What strain along [010] under uniaxial stress brings the band gap of YAlGaN3 (P2_1) to a target value

The question is at which strain along [010] under uniaxial stress the band gap of YAlGaN3 (P2_1) reaches 2.602 eV, within 0.009 eV. I answered it with calculations using PBE in VASP. Runs were only possible at 0, +0.8, +1.6 and +2.4 %, so the answer is limited to those points.

A first run at +0.8 % yields 2.539 eV.
That is too low, and one run doesn't show which way to go, so the second run is at 0 %. It gives 2.483 eV.
From a linear estimate through the last two runs, the target should be near +1.70 %. The closest available setting, +1.6 %, gives 2.598 eV.
With that, the target is met within tolerance and no further runs are needed.

All runs in one place, in the order they were done:

```
strain (%)  band gap (eV)
0.8                 2.539
0                   2.483
1.6                 2.598
```